Among 13 crystals of three elements, we seek one whose band gap is 2.5 eV, to within 0.2 eV. Runs in VASP with HSE06 give the band gap candidate by candidate.

The table lists the volume per atom of every candidate, taken from earlier calculations.

| candidate | structure | volume per atom (Å³) |
|---|---|---|
| SrCa2Te3 | Immm | 34.2 |
| AlCuO2 | R-3m | 10.0 |
| K3TeF | Pm-3m | 29.6 |
| Mg4Se3O | Pm-3m | 18.0 |
| LaAlO3 | R-3c | 10.8 |
| BiVO4 | I4_1/amd | 14.3 |
| SrZrN2 | R-3m | 14.5 |
| InAgS2 | I-42d | 24.8 |
| HgCdSe2 | P4/mmm | 23.3 |
| TaAgO3 | R-3c | 12.2 |
| Cd3Se2S | P3m1 | 27.8 |
| Mg2HgAs2 | P3m1 | 21.7 |
| CaCd3F8 | Pm-3m | 13.4 |

For crystals of three elements, earlier results link a larger volume per atom to a smaller band gap in most cases. The search uses this to pick candidates.

1. The search begins with K3TeF, whose band gap is 3.3 eV.
2. The result exceeds the target. We move to a larger volume per atom and pick SrCa2Te3 (34.2 Å³), which gives 2.4 eV.

The result matches the target of 2.5 eV within the tolerance. This is the crystal the search looks for.